A search over the strain along [100] under uniaxial stress for a given mean nearest-neighbour distance of AlGaIn2N4 (Cm)

We wanted to find the strain along [100] under uniaxial stress at which the mean nearest-neighbour distance of AlGaIn2N4 (Cm) came to 1.993 Å, within 0.001 Å, and answered this with PET-OMat-S calculations in UPET. The available settings were -2, -1, 0, +1 and +2 %, and no calculations were made between or beyond them.

The first run, at 0 %, gave 1.989 Å. The result so far was too low. Since stretching a crystal usually moves its atoms apart, the next run used +1 %, which gave 1.993 Å. The value was within the tolerance of the target, which ended the search.